### A wanted work function among films with (100) faces

Among 9 films with (100) faces, I want one whose work function is 4.26 eV, within 0.05 eV. I run r2SCAN in the unnamed code, one candidate after another. Earlier calculations give the mean nearest-neighbour distance of each candidate:

```
candidate        crystal structure                    film  mean nearest-neighbour distance (Å)
ThAu2Si2(100)               I4/mmm                   8.6 Å                                 2.61
Al4CoNiRu2(100)             I4/mmm                   4.2 Å                                 2.44
Ta6Nb(100)                    C2/m                   5.1 Å                                 2.72
Ni2PtRu3(100)                 Pmma                   5.6 Å                                 2.52
YPd2Ge2(100)                I4/mmm                   6.3 Å                                 2.58
Nb8Sn(100)                  I4/mmm                   9.8 Å                                 2.73
LaMg4ScZn4(100)                  –  9 Å, Sc at the surface                                 2.69
LaMg2Zn2(100)                    –  9 Å, La at the surface                                 2.73
RuB2(100)                     Pmmn                  10.0 Å                                 1.90
```

Among films with (100) faces, a larger mean nearest-neighbour distance has mostly gone with a smaller work function in earlier results. This guides my choice. I start with Al4CoNiRu2(100). Its work function comes out at 4.82 eV. The result is above the target, so the next pick has a larger mean nearest-neighbour distance. That is LaMg4ScZn4(100), with 2.69 Å, and it gives 3.61 eV. A straight line through the last two results puts the target at a mean nearest-neighbour distance of about 2.56 Å. Of those left, YPd2Ge2(100) comes nearest, at 2.58 Å. It gives 4.26 eV. That is the crystal sought. I needed three runs to find it.